For MgGeP2 (I-42d), we look for the strain along [001] under uniaxial stress that gives a band gap of 1.43 eV (within 0.01 eV). Calculations with LDA in SIESTA 5.4.2 will tell us. We can only run the calculation at a fixed set of settings. These are 0, +0.8, +1.6 and +2.4 %.

First try: 0 %. This gives 1.39 eV. The first run sat at the edge of the available settings. Its result was too low, so every remaining candidate lies on one side. We try +1.6 % and get 1.45 eV. A linear estimate gives about +1.07 %. We pick +0.8 %, the closest available setting. The run gives 1.43 eV. That meets the tolerance. No further runs are needed.